To find the pressure at which GeO2 (rutile) has a volume per atom of 9.270 Å³ (within 0.030 Å³), I ran PBE calculations in ABINIT 10.8.3. Runs are restricted to the following settings: 0, 4, 8 and 12 GPa.

I started at 0 GPa, which gives 9.787 Å³. So far the value is too high. The next setting follows from the fact that pressure lowers the volume per atom, which points to 4 GPa. Its result is 9.598 Å³. A linear estimate from the last two points puts the target near 10.9 GPa. The closest setting that can be run is 12 GPa, and it gives 9.282 Å³. That result is within the tolerance of the target, which ends the search.

Below is each run in turn, in the same order as in the text above.

| pressure (GPa) | volume per atom (Å³) |
|---|---|
| 0 | 9.787 |
| 4 | 9.598 |
| 12 | 9.282 |